Adjustment of the volume per atom of Li4BrCl3 (Cmmm) by variation of strain along [100] under uniaxial stress

The aim is to find the strain along [100] under uniaxial stress at which the volume per atom of Li4BrCl3 (Cmmm) reaches 18.76 Å³, within 0.01 Å³. This is determined by calculations with revPBE in VASP 6.6.1. Only the settings -3, -2, -1 and 0 % can be used for the runs.

An initial calculation at 0 % resulted in 19.05 Å³.
It is known that stretching a crystal usually gives it more volume. Because the current value is too high, -1 % was chosen next, and it yielded 18.95 Å³.
A linear estimate from the last two results places the target near -2.9 %. The closest available setting is -3 %, which gave 18.76 Å³.
With this result inside the tolerance, the search was concluded after three runs.